# Searching crystals that contain indium for a target minimum direct gap

One candidate at a time, PBEsol+D3(BJ) calculations in SIESTA 5.4.2 give the minimum direct gap of 14 crystals that contain indium, with the aim of reaching 0.62 eV within 0.08 eV.

Values of the mean nearest-neighbour distance for all candidates come from earlier calculations and are shown here.

```
candidate          mean nearest-neighbour distance (Å)
In4Se3S (P3m1)                                   2.615
AlInP2 (P-4m2)                                   2.412
Zn2Al3InO8 (Cm)                                  1.906
AlIn2Sb3 (P3m1)                                  2.724
In5As2P3 (I-4m2)                                 2.567
Cs2InBiF6 (Fm-3m)                                2.515
Ga2InN3 (Imm2)                                   1.976
GaIn3P4 (P-43m)                                  2.437
In2S3 (R-3c)                                     2.550
AlInSbP (P-4m2)                                  2.528
Sr2In2O5 (Ima2)                                  2.163
Al3InO6 (R3)                                     1.895
In2SeS (P-3m1)                                   2.585
AlInAs2 (P3m1)                                   2.494
```

Since earlier results for crystals that contain indium show that those with a larger mean nearest-neighbour distance mostly have a smaller minimum direct gap, the mean nearest-neighbour distance of each candidate offered a guide to where its minimum direct gap would lie.

Starting with Zn2Al3InO8, the calculation gives 2.31 eV.

This is above the target, and AlInP2 is chosen next for its larger mean nearest-neighbour distance of 2.412 Å. It yields 1.73 eV.

This is too high, so a crystal with a larger mean nearest-neighbour distance is next: AlIn2Sb3, whose mean nearest-neighbour distance is 2.724 Å. It gives 0.34 eV.

A straight line through the last two results puts the target at a mean nearest-neighbour distance of about 2.661 Å. Of the candidates left, In4Se3S comes nearest (2.615 Å), and it gives 0.45 eV.

According to a straight line through the last two results, a mean nearest-neighbour distance of about 2.447 Å should meet the target. The closest of the remaining crystals is GaIn3P4, with 2.437 Å, which gives 0.98 eV.

The last two results, joined by a straight line, point to a mean nearest-neighbour distance of about 2.558 Å. Running In2S3 (2.550 Å), the nearest remaining, gives 0.69 eV.

The search ends here, as this crystal is the one that was looked for.